A crystal with the wanted elastic constant C12 among crystals with the cubic perovskite structure

Target: an elastic constant C12 of 84.3 GPa, within 3.0 GPa, for one of 10 crystals with the cubic perovskite structure. Calculations are done one at a time with PET-MAD-S 1.6 in UPET.

Earlier calculations give the mean nearest-neighbour distance of each candidate:

| candidate | mean nearest-neighbour distance (Å) |
|---|---|
| MgSnO3 | 2.155 |
| RbPbI3 | 3.423 |
| KMgF3 | 2.152 |
| PbZrO3 | 2.251 |
| NaMoSe3 | 2.700 |
| CsCdCl3 | 2.845 |
| BaLiH3 | 2.159 |
| LiPbBr3 | 3.191 |
| KPtF3 | 2.338 |
| CaTiO3 | 2.085 |

For crystals with the cubic perovskite structure, earlier results link a larger mean nearest-neighbour distance with a lower elastic constant C12 in most cases. Candidates are picked with this in mind.

1. The first calculation, for MgSnO3, gives 92.1 GPa.
2. The result is above target. Next comes PbZrO3, whose mean nearest-neighbour distance is larger at 2.251 Å, and it gives 91.2 GPa.
3. On a linear estimate, the required mean nearest-neighbour distance is about 2.987 Å. The nearest remaining crystal, CsCdCl3 with 2.845 Å, gives 20.0 GPa.
4. A straight line through the last two results puts the target at a mean nearest-neighbour distance of about 2.309 Å. Nearest among those left is KPtF3 (2.338 Å), which gives 64.1 GPa.

Search ends without a match. From the results so far and the rule guiding the search, the wanted crystal should have a mean nearest-neighbour distance between 2.251 Å and 2.338 Å, but none of the untried candidates falls in that range. Closest result: PbZrO3, with 91.2 GPa. Total: four runs.